To find the biaxial strain in the (001) plane at which In2CdO4 (Imma) has a mean nearest-neighbour distance of 2.1502 Å (within 0.0006 Å), I ran MACE-MPA-0 calculations in MACE. Calculations can only be done at -0.75, 0, +0.75 and +1.5 %.

The first run is at +1.5 % and gives 2.1546 Å. So far the value is too high. The next setting follows from the fact that stretching a crystal usually moves its atoms apart, which points to +0.75 %. Its result is 2.1514 Å. That moved toward the target without reaching it, so the next run is at 0 %. It gives 2.1484 Å. There is no setting between 0 % and +0.75 %, and the target of 2.1502 Å sits between their results without either being within the tolerance. The closest is +0.75 %, giving 2.1514 Å. A linear estimate for the target is about +0.45 %.